Search for a target mean nearest-neighbour distance among crystals that contain copper

Which of 12 crystals that contain copper has a mean nearest-neighbour distance of 2.3263 Å, within 0.0200 Å? The mean nearest-neighbour distance is calculated for one candidate at a time with LDA in the unnamed plane-wave code. Known values of mean atomic mass for the candidates are as follows.

```
candidate    structure  mean atomic mass (u)
FeCu3Se4         P-43m                  70.3
SrGdCuO4          I4mm                  53.2
TaCu           WC type                 122.2
Cu3Pt             P2/m                  96.4
In2NiCu7Ag2       Pmm2                  79.1
Ti2TaCu3          P3m1                  77.9
NiCu7Ag2Ir2       Pmm2                  92.0
FeCu3Se2S2        Cmm2                  58.6
LiNiCu2         P4/mmm                  48.2
Ga3InCu4O8        C2/m                  44.1
Al2NiCu           Cmmm                  44.1
Cu2Ag2PF          P4mm                  65.5
```

The choice is guided by earlier results for crystals that contain copper, in which the mean nearest-neighbour distance is mostly larger where the mean atomic mass is higher.

NiCu7Ag2Ir2 is taken first and gives 2.5389 Å. To lower the result, FeCu3Se4, with a lower mean atomic mass of 70.3 u, is calculated next: 2.3308 Å. This crystal meets the criterion, and the search concludes after two runs.